Goal: among 12 sheets that contain tellurium, one with an interlayer binding energy of 0.594 J/m², within 0.010 J/m². I run PBE+D3(BJ) in VASP on the candidates one after the other.

Earlier calculations give the following layer spacings for the candidates:

| candidate | form | layer spacing (Å) |
|---|---|---|
| ZrTe2 | parallel, Te over Te | 7.38 |
| TaTeS | parallel, S over S | 6.26 |
| BiSbTe2Se | parallel, Te over Bi | 10.22 |
| NbTeSe | turned 180°, Se over a hollow | 6.37 |
| WTeSe | turned 180°, Te over Se | 7.27 |
| MoTeSe | turned 180°, Se over Mo | 6.61 |
| GaTe | parallel, Te over Ga | 8.29 |
| ZrTeSe | parallel, Te over Se | 7.21 |
| Pt2TeS | parallel, S over Pt | 6.85 |
| Bi2Te3 | parallel, Te over Bi | 10.53 |
| InTe | turned 180°, Te over Te | 9.65 |
| MoTe2 | turned 180°, Te over Mo | 6.86 |

Previous results for sheets that contain tellurium link a larger layer spacing with a lower interlayer binding energy in most cases, and I choose the next candidate with that in mind.

Candidate 1 is ZrTeSe. Result: 0.293 J/m². The result is below the target, so I picked TaTeS, with a smaller layer spacing of 6.26 Å. Result: 0.641 J/m². The last two results point, along a straight line, to a layer spacing near 6.39 Å. I ran NbTeSe, whose layer spacing is 6.37 Å, and got 0.649 J/m². The result for NbTeSe moved away from the target, against the rule of thumb, so the layer spacing is not all that counts. To bring the value down I chose MoTe2, whose layer spacing of 6.86 Å is larger. Its result is 0.588 J/m². Close enough to 0.594 J/m². This is the one.